### The electron affinity of CdTe (zinc blende) as a function of thickness of a film with (110) faces

The question is at which thickness of a film with (110) faces the electron affinity of CdTe (zinc blende) reaches 3.762 eV, within 0.040 eV. Calculations with PBE in VASP answer it. Geometries come from a separate, earlier relaxation with PBEsol. Calculations are available only at 4.6, 9.2, 13.8 and 18.4 Å, so the answer must be chosen from these settings.

In the first run, at 13.8 Å, the value obtained is 3.918 eV. This is too high, and one run does not show which way to go, so a second run follows at 18.4 Å. It gives 4.027 eV. Because the value moved the wrong way, the direction is reversed and 9.2 Å is tried, giving 3.741 eV. The result is within the tolerance, which ends the search after three runs.